Here are 11 crystals of space group P6_3/mmc. We want one whose electronic permittivity comes to 3.3, within 0.2. Candidates are calculated one after another with r2SCAN in the unnamed plane-wave code.

For each candidate, the band gap comes from earlier calculations. They are listed below.

```
candidate  band gap (eV)
ScAuO2             2.240
AlN                4.030
LiYO2              3.900
ScTlS2             1.198
MgS2               1.329
YAuO2              3.066
YCuO2              2.979
AlCuSe2            1.296
CsMgBr3            4.939
LiTaO2             2.133
YAgO2              2.892
```

In earlier results for crystals of space group P6_3/mmc, those with a larger band gap mostly had a lower electronic permittivity. This rule shapes which candidate comes next.

First up is MgS2, with a result of 5.4. This is above the target. A candidate with a larger band gap should help, and YAgO2 has one, at 2.892 eV. Its result is 4.6. The result is too high. The next pick is LiYO2, with a larger band gap of 3.900 eV. It returns 3.2. This crystal is the one the search was looking for.